### Locating a crystal with a given elastic constant C44 among crystals that contain iron

Using MACE-MPA-0 in MACE, we calculate the elastic constant C44 of 10 crystals that contain iron one at a time until one comes to 119 GPa, within 3 GPa. We already have the volume per atom for each candidate from previous calculations:

```json
[
  {"candidate": "Fe2CoGe (F-43m)", "volume per atom (Å³)": 11.8},
  {"candidate": "Ta2MnFe (P4/mmm)", "volume per atom (Å³)": 14.3},
  {"candidate": "MnFeMo2 (P4/mmm)", "volume per atom (Å³)": 13.4},
  {"candidate": "Fe6NiCu (P4/mmm)", "volume per atom (Å³)": 11.9},
  {"candidate": "Fe2Co3Ni3 (P4mm)", "volume per atom (Å³)": 11.2},
  {"candidate": "Fe3Bi3S8 (R-3m)", "volume per atom (Å³)": 22.1},
  {"candidate": "MnFeCo3Ni3 (P4mm)", "volume per atom (Å³)": 11.3},
  {"candidate": "TaFe2 (cubic Laves)", "volume per atom (Å³)": 13.2},
  {"candidate": "Fe4Pd (R-3m)", "volume per atom (Å³)": 12.7},
  {"candidate": "Mn3FeNi12 (Im-3m)", "volume per atom (Å³)": 11.4}
]
```

Earlier results for crystals that contain iron show that those with a larger volume per atom mostly have a lower elastic constant C44. This guides the choice of the next candidate. We start with MnFeMo2, whose elastic constant C44 comes out as 88 GPa. The value is below the target, so we turn to a crystal with a smaller volume per atom. For Fe2Co3Ni3, at 11.2 Å³, the result is 119 GPa. The search is therefore over: this crystal meets the requirement.